Target electronic permittivity among crystals of space group Amm2 that contain oxygen

Candidates are taken from 9 crystals of space group Amm2 that contain oxygen and calculated one by one with Quantum ESPRESSO at the PBE level, until one has an electronic permittivity within 0.1 of 4.9. The band gap of each candidate is known from earlier calculations:

| candidate | band gap (eV) |
|---|---|
| SrTiO3 | 2.071 |
| Ba2HfTiO6 | 2.874 |
| ZnBe3O4 | 3.594 |
| BaCaTi2O6 | 2.317 |
| CaTiO3 | 2.405 |
| BaTi2PbO6 | 2.543 |
| Ba2ZrTiO6 | 2.809 |
| KNbO3 | 2.217 |
| PbTiO3 | 2.229 |

Trend used for selection, valid for crystals of space group Amm2 that contain oxygen: a larger band gap usually goes with a lower electronic permittivity, according to earlier results. Candidate 1: KNbO3, result 5.1. Too high. Next candidate with a larger band gap: BaCaTi2O6 (2.317 eV), result 5.6. BaCaTi2O6 does not follow the rule of thumb: its result lies further from the target. Band gap alone does not determine the outcome. Since the value is above the target, BaTi2PbO6 is chosen for its larger band gap (2.543 eV). Result: 6.1. With BaTi2PbO6, the search moved away from the target, showing that band gap is not all that counts. Since the value is above the target, Ba2HfTiO6 is chosen for its larger band gap (2.874 eV). Result: 4.9. This crystal fits the search, which ends after four runs.